At which biaxial strain in the (100) plane does the volume per atom of GaCuW2O8 (C2/c) hit 10.65 Å³, within 0.02 Å³? We find out by running PET-MAD-S 1.6 calculations in UPET. For this study, runs are limited to -2, -1, 0, +1 and +2 %, with nothing in between.

First up is 0 %, giving 10.74 Å³. So far the result is too high. We know that stretching a crystal usually gives it more volume, so that points to -2 % as the next setting. It gives 10.54 Å³. A straight line through the last two runs reaches the target at about -0.9 %. The nearest available setting is -1 %, which gives 10.64 Å³. That result is within the tolerance, which wraps up the search after three runs.